Screening crystals of two elements for a chosen minimum optical phonon frequency

The aim was to find, among 8 crystals of two elements, one whose minimum optical phonon frequency is 42.9 cm⁻¹ to within 1.0 cm⁻¹. I used GFN1-xTB in tblite 0.8.0 and calculated one candidate at a time.

The following table shows, for every candidate, the volume per atom known from earlier calculations.

```
candidate	structure	volume per atom (Å³)
GaAs	Pa-3	22.1
InP	Pa-3	23.9
Ge7Pb	P3m1	26.2
Si7Sn	Pm	23.0
SiGe9	Imm2	24.1
SiGe	NiAs type	18.6
Si7Sn	R3	20.5
Pt7Sn	Fm-3m	16.6
```

I relied on a trend seen in earlier results for crystals of two elements: where the volume per atom is larger, the minimum optical phonon frequency mostly falls. A first run for Ge7Pb gives 27.8 cm⁻¹. The result lies below the target, so the next candidate was Si7Sn (Pm), with a smaller volume per atom of 23.0 Å³. Its result is 42.5 cm⁻¹. I therefore take this crystal as the answer to the search, after two runs in total.